A target density: choosing among crystals that contain potassium

The task: among 13 crystals that contain potassium, find one with a density of 2.4 g/cm³, within 0.1 g/cm³. Each candidate takes a PBE calculation in VASP 6.6.1, run one after another.

The mean atomic mass of every candidate is already known:

```
candidate           mean atomic mass (u)
K2Ca3Cl (P-4m2)                       39
KC (rock salt)                        26
K2TaH6 (I4/mmm)                       29
KZn5Pd (P4/mmm)                       67
K2FeO3 (P6/mmm)                       30
KAl2 (fluorite)                       31
K2F (antifluorite)                    32
KSi2 (fluorite)                       32
K2Ti (cubic Laves)                    42
K3Rh (P6_3/mmc)                       55
K2S (antifluorite)                    37
K2Hf3 (P-4m2)                        123
KMgBe6 (R-3m)                         15
```

We can use a trend from earlier results: in crystals that contain potassium, a higher mean atomic mass usually comes with a higher density. Candidate one is K2S, and its density is 1.8 g/cm³. Since the value is too low, the next candidate has a higher mean atomic mass: K3Rh with 55 u, giving 2.4 g/cm³. That is close enough to the target of 2.4 g/cm³, so this crystal is the answer.